**Screening crystals that contain silicon for a target density of states near the Fermi level**

Here the question is which crystal among 8 crystals that contain silicon reaches a density of states near the Fermi level of 0.57 states/eV per atom, within 0.01 states/eV per atom. We calculate the density of states near the Fermi level candidate by candidate with vdW-DF-cx in Quantum ESPRESSO 7.5. Before starting, we gather the volume per atom of each candidate from earlier calculations in the following table.

```json
[
  {"candidate": "CaAu2Si2 (I4/mmm)", "volume per atom (Å³)": 18.68},
  {"candidate": "YNi2Si2 (I4/mmm)", "volume per atom (Å³)": 14.62},
  {"candidate": "YSi2 (P6/mmm)", "volume per atom (Å³)": 18.88},
  {"candidate": "Ta2SiGe (Pmmm)", "volume per atom (Å³)": 16.03},
  {"candidate": "YFe2Si2 (I4/mmm)", "volume per atom (Å³)": 14.53},
  {"candidate": "Hf2SiGe (Pmmm)", "volume per atom (Å³)": 17.87},
  {"candidate": "YPd2Si2 (I4/mmm)", "volume per atom (Å³)": 16.75},
  {"candidate": "CaNi2Si2 (I4/mmm)", "volume per atom (Å³)": 15.01}
]
```

Among crystals that contain silicon, earlier results show that the density of states near the Fermi level is mostly lower when the volume per atom is larger, which gives us a sensible order in which to test the candidates.

As a first candidate we take YPd2Si2, which gives 0.49 states/eV per atom. Too low. A crystal with a smaller volume per atom should bring us closer, so we try Ta2SiGe with 16.03 Å³, which gives 0.43 states/eV per atom. The rule of thumb fails for Ta2SiGe, whose result lies further from the target than before. The volume per atom alone does not settle the matter, and we carry on. Because the value is below the target, we look for a smaller volume per atom and take YFe2Si2 (14.53 Å³). Its result is 0.88 states/eV per atom. The result lies above the target. Following the rule of thumb, we pick a crystal whose volume per atom is larger, namely CaNi2Si2 (15.01 Å³), and obtain 0.58 states/eV per atom. That makes this crystal the one sought, and no further candidates need to be checked.